The question here is at which biaxial strain in the (010) plane the volume per atom of Co2MoB4 (Immm) reaches 8.173 Å³, within 0.030 Å³. We answer it with vdW-DF-cx calculations in SIESTA. The available settings for this search are -3, -1.5, 0, +1.5 and +3 %, so the answer has to be taken from these alone.

The first run, at +3 %, gives 8.475 Å³. With the value too high, the choice of the next setting follows from the fact that stretching a crystal usually gives it more volume. Accordingly, +1.5 % is tried next, and it yields 8.317 Å³. A straight line through the last two runs reaches the target at about +0.1 %. The nearest available setting is 0 %, which gives 8.161 Å³. The search is therefore complete after three runs.